Question: which of 9 crystals of space group R3m reaches an elastic constant C33 of 122.5 GPa, within 5.0 GPa? Candidates are taken one by one and calculated with PBE in the unnamed plane-wave code.

The mean nearest-neighbour distance of each candidate is known from earlier calculations:

```
candidate      mean nearest-neighbour distance (Å)
SiSnC2                                      1.9616
MgBe3Te2S2                                  2.3082
LuScPt2Bi2                                  2.8329
BaSrCa2N2Cl2                                2.6645
ZnInTlO4                                    2.1039
Al4P3N                                      2.2006
AlCuSeS                                     2.2860
MgZn4S5                                     2.3651
Al4In4SbAs3P4                               2.4651
```

Earlier results for crystals of space group R3m show that those with a larger mean nearest-neighbour distance mostly have a lower elastic constant C33. This guides the choice of the next candidate.

The search begins with SiSnC2, whose elastic constant C33 is 382.7 GPa. Since the value lies above the target, we take BaSrCa2N2Cl2, whose mean nearest-neighbour distance is larger at 2.6645 Å. Its result is 93.8 GPa. Too low, so a smaller mean nearest-neighbour distance is wanted next. MgZn4S5, with 2.3651 Å, gives 123.3 GPa. The result is within the tolerance. This is the crystal we were searching for.